Our task is to find a crystal. It should have a transverse speed of sound of 5.04 km/s, within 0.04 km/s. The candidates are 11 crystals that contain germanium, and we calculate them one by one with PBEsol in GPAW 26.7.0.

Here are the candidates with their mean atomic mass. These values are known in advance.

```
candidate        structure  mean atomic mass (u)
ReGe2               I4/mmm                   110
GeSnSeS               P3m1                    76
Ge3Se2S               Immm                    68
SiGe                  Imm2                    50
Sr3Ga3SiGe2H3           R3                    54
SiGe           zinc blende                    50
YTaSiGeO8              I-4                    42
Ti3Ta3SiGe2          P-62m                    96
Mg2SiGeO6               R3                    25
Hf2GeSnO8             Immm                    56
Ge3C                 P-6m2                    57
```

We can use earlier results for crystals that contain germanium. In these, a higher mean atomic mass usually comes with a lower transverse speed of sound. So the mean atomic mass helps us choose.

First we calculate GeSnSeS. The result is 1.69 km/s. The target is higher than this. We move to a crystal with a lower mean atomic mass. That is Mg2SiGeO6, at 25 u. The result is 5.04 km/s. The target is reached with Mg2SiGeO6. Its calculated value is 5.04 km/s. We used two runs in total.